### Looking through crystals that contain silicon for a given refractive index at 589 nm

Among 10 crystals that contain silicon, I searched for one with a refractive index at 589 nm of 3.67, within 0.09. The calculations used PBEsol in GPAW, one candidate per run.

Each candidate's band gap is known from earlier calculations, as follows:

| candidate | band gap (eV) |
|---|---|
| W2Mo4Si3 (C2) | 0.0 |
| Cu2SiSe3 (Cc) | 0.3 |
| Si5SnN8 (Pm) | 3.0 |
| SiN2 (Pa-3) | 5.1 |
| CdCu2SiSe4 (I-42m) | 0.3 |
| Mo2Si (P-31m) | 0.0 |
| W2Si (P-31m) | 0.0 |
| WSi2 (P6_222) | 0.0 |
| CdCu2SiTe4 (Ama2) | 0.2 |
| FeSi2 (P4/mmm) | 0.0 |

I went by a trend seen in earlier results for crystals that contain silicon. Those with a larger band gap mostly have a lower refractive index at 589 nm.

1. W2Si came first. Its refractive index at 589 nm is 4.63.
2. That is too high. So the next candidate has a larger band gap: Si5SnN8, at 3.0 eV. It gives 2.26.
3. This falls short. Cu2SiSe3 has a smaller band gap, 0.3 eV, so I tried it next. It gives 3.53.
4. The value is too low. Next came CdCu2SiTe4, with a smaller band gap of 0.2 eV. That gives 3.65.

That matches the target of 3.67. The search ends with this crystal, after four runs.